The aim is to find, among 14 crystals of space group P-3m1, one with an elastic constant C12 of 120 GPa within 5 GPa. Candidates are calculated one by one using PET-OMat-S in UPET 0.3.1.

Values of volume per atom from earlier calculations are available for all candidates:

```
candidate   volume per atom (Å³)
V3MoC2                     11.36
NbMnAs2                    16.97
BaSrIn4As4                 30.31
Zr4Nb2C3N3                 12.11
CrCuTe2                    21.58
NaInB2C2                   11.15
Ba2MgS3                    27.80
Eu4HgSnS6                  25.39
CuAg3Sn4                   23.01
MgPb2Te2Se                 30.63
SnPb2Te2Se                 32.78
CrAuTe2                    23.70
Ni7RuSi4                   11.23
YSc2N3                     12.58
```

Earlier results for crystals of space group P-3m1 show that those with a larger volume per atom mostly have a lower elastic constant C12, and this guides the choice of the next candidate.

We begin with Ba2MgS3, which gives 43 GPa. The last result is short of the target, so the search moves to NbMnAs2, which has a smaller volume per atom (16.97 Å³). It returns 56 GPa. Since the value is too low, NaInB2C2 is tried next because of its smaller volume per atom of 11.15 Å³. Its result is 123 GPa. As this falls within the tolerance, the search ends with this crystal after three runs.